### Finding a crystal with a set minimum direct gap among crystals of space group C2/m that contain nitrogen

This search covers 11 crystals of space group C2/m that contain nitrogen. It looks for a minimum direct gap of 1.44 eV, within 0.10 eV. Each run is an HSE06@PBE calculation in GPAW 26.7.0 for a single candidate. The geometries come from a prior relaxation with PBEsol. For each candidate, the mean atomic mass is already known. It is given below.

```
candidate  mean atomic mass (u)
Sr2SiCN4                     34
GaAl3N4                      26
Al6GaInN8                    29
YInN2                        58
YGaInN3                      53
Mg2N2O7                      17
TaAlN2O                      50
YAl6GaN8                     27
CaMgC2N4                     18
Al3InN4                      31
NaN3                         16
```

Among crystals of space group C2/m that contain nitrogen, a higher mean atomic mass mostly goes with a smaller minimum direct gap. Earlier results show this. The search uses it as a guide. Run 1: YAl6GaN8. Result: 4.33 eV. The value lies above the target. So the next candidate should have a higher mean atomic mass. YGaInN3 is chosen, at 53 u. Its result is 1.85 eV. The target should lie near a mean atomic mass of 57 u, by a straight line through the last two results. YInN2 has 58 u, the nearest value left. The calculation gives 1.45 eV. Its value meets the target of 1.44 eV within the tolerance. The search stops with this crystal.